We want the strain along [001] under uniaxial stress at which CdAl2O4 (spinel) has a uniaxial stress of 0.76 GPa. A deviation of up to 0.10 GPa is acceptable. The calculations use MACE-MPA-0 in MACE 0.3.16. Only the settings -1.6, -0.8, +0.8 and +1.6 % are open to us.

The search starts at -0.8 %, which gives -0.67 GPa.

At this point the value is too low. A known fact helps here: more stretching needs more tensile stress. It points the search toward +0.8 %. The value for +0.8 % is 0.69 GPa. This meets the target within the tolerance. The search took two runs.